We looked for the biaxial strain in the (0001) plane at which TaWSi2C4 (P3m1) has a mean nearest-neighbour distance of 1.941 Å, to within 0.001 Å, using r2SCAN in VASP. Runs were only possible at -2.4, -1.6, -0.8 and 0 %.

The search began at 0 %. The result was 1.946 Å.

Because stretching a crystal usually moves its atoms apart and the last result was too high, the next setting followed directly: -0.8 %. Its run gave 1.941 Å.

The value was within the tolerance, so we stopped after two runs.